## Screening films that contain germanium for a given ionisation energy

We search 13 films that contain germanium for an ionisation energy of 5.76 eV, within 0.20 eV. Each candidate is calculated in turn with HSEsol in VASP. All structures were first relaxed with r2SCAN. The calculations here used those structures. The band gap of each candidate is known from earlier calculations. The values are listed below.

```
candidate          crystal structure             film  band gap (eV)
Ga2GeS(110)                    I-42d           15.8 Å           1.52
Sc2GeTe4(100)                  I-4m2            5.8 Å           1.41
GeO2(0001)                    P3_221            7.6 Å           4.58
GeSn2Te2Se(11-20)               P3m1            8.5 Å           1.15
SiGe(110)                zinc blende  9.8 Å, H-capped           1.65
Cu2GeS3(010)                      Cc           16.7 Å           1.48
TiGeO4(010)                     Cmmm           13.0 Å           2.83
GeSnTeSe(11-20)                  R3m            8.4 Å           1.17
AlGeP(11-20)                    P3m1            9.8 Å           0.81
Si2Ge2SnC(11-20)                P3m1            3.8 Å           1.18
Sc2HfGeO7(010)                    Cm            8.8 Å           5.57
Si2Ge(11-20)                    P3m1  7.8 Å, H-capped           1.81
Mg2Ge(311)              antifluorite           17.3 Å           0.35
```

Earlier work on films that contain germanium shows a trend. A larger band gap mostly comes with a higher ionisation energy. The next candidate is chosen with this in mind.

1. First comes Sc2HfGeO7(010). Its result is 7.89 eV.
2. This is too high. So a crystal with a smaller band gap is next: TiGeO4(010), with a band gap of 2.83 eV. It gives 8.94 eV.
3. The calculation for TiGeO4(010) moved away from the target. So the rule based on the band gap does not always hold. The search proceeds. Since the result is too high, Mg2Ge(311) comes next. Its band gap of 0.35 eV is smaller. The calculation gives 4.02 eV.
4. A linear estimate from the last two results points to a band gap near 1.23 eV. The closest remaining candidate is Si2Ge2SnC(11-20) (1.18 eV). Its result is 5.31 eV.
5. The last two results suggest, on a straight line, a band gap of about 1.47 eV. So Cu2GeS3(010) comes next, with 1.48 eV. It gives 5.84 eV.

This is the crystal that was looked for. The search took five runs.